The question is which pressure gives Sc2TaNbN4 (P3m1) a mean nearest-neighbour distance of 2.188 Å, within 0.001 Å. It is answered by calculations with PET-MAD-S 1.6, carried out in UPET. Calculations are available only at the following settings: 0, 2.5, 5, 7.5 and 10 GPa.

A first calculation at 0 GPa gives 2.195 Å. As the result to date is too high, and because pressure usually brings the atoms closer together, the search moves to 5 GPa. This gives 2.181 Å. A linear estimate from the last two runs puts the target at about 2.5 GPa. The closest setting available is 2.5 GPa, and it gives 2.188 Å. As this falls within the tolerance, the search is complete.